InAlN2 (P3m1): volume per atom as a function of strain along [0001] under uniaxial stress

Calculations with PBEsol, performed in VASP, were used to establish at which strain along [0001] under uniaxial stress the volume per atom of InAlN2 (P3m1) came to 12.809 Å³ within a tolerance of 0.010 Å³. No settings other than -4.5, -3, -1.5 and 0 % could be used for the runs.

At 0 %, the initial calculation yielded 12.903 Å³.

The current value was too high, and because stretching a crystal usually gives it more volume, the search turned to the side this implied. At -3 % the result was 12.730 Å³.

Drawing a straight line through the two most recent results gave an estimate of about -1.6 %. At -1.5 %, the nearest setting available, the value was 12.812 Å³.

As this was within the tolerance, the search stopped at that point.